The aim here is to find at which strain along [010] under uniaxial stress the volume per atom of Si2Ge (Cm) comes to 23.422 Å³, within 0.020 Å³. I answer this with PBE calculations in GPAW 26.7.0. Calculations can be carried out only at the following settings: -0.8, 0, +0.8 and +1.6 %.

The initial calculation at 0 % resulted in 23.255 Å³. The value obtained so far was too low. Since stretching a crystal usually gives it more volume, I chose +1.6 % as the next setting, which gave 23.490 Å³. A linear estimate from the last two runs places the target near +1.14 %. I therefore ran at +0.8 %, the closest setting available, and obtained 23.371 Å³. For the adjacent settings +0.8 % and +1.6 %, the results enclose 23.422 Å³ but remain outside the tolerance. I found the closest agreement for +0.8 %, with 23.371 Å³. Linear interpolation between +0.8 % and +1.6 % suggests that the target corresponds to about +1.14 %.

The complete sequence of runs described above is listed in the following table.

```
strain (%)  volume per atom (Å³)
0                         23.255
1.6                       23.490
0.8                       23.371
```